## How the strain along [010] under uniaxial stress controls the volume per atom of FeNiB2 (Amm2)

Calculations with PBEsol in the unnamed plane-wave code are used to find a strain along [010] under uniaxial stress for FeNiB2 (Amm2). At that setting, the volume per atom should equal 7.778 Å³ within 0.006 Å³. Only the settings -2, -1, 0, +1 and +2 % can be computed. Values between them are not available.

At 0 %, the starting point, the value is 7.745 Å³.

The current value is too low. We recall that stretching a crystal usually gives it more volume. This points to +2 % as the next setting, and the calculation gives 7.807 Å³.

The last two runs define a straight line. It meets the target at roughly +1.1 %. The closest setting available is +1 %, with a result of 7.776 Å³.

That value falls within the tolerance, and the search stops here.